Target: a minimum direct gap of 2.462 eV for Rh2O3 (R-3c), within 0.010 eV, to be reached by adjusting the biaxial strain in the (0001) plane. Runs use HSE06 in the unnamed plane-wave code. The crystal structures had been relaxed with PBE before these calculations. The settings open to us are limited to 0, +1, +2 and +3 %.

First run at 0 % gives 2.677 eV.

+1 % comes next, because the first run, made at an extreme setting, gave too high a value and left settings on one side only. Result: 2.623 eV.

The last change moved toward the target without reaching it, so +2 % is next and gives 2.548 eV.

By a straight line through the last two points, the target lies at about +3.1 %. The run at +3 %, the closest setting available, gives 2.463 eV.

Close enough to 2.462 eV, and the search stops here.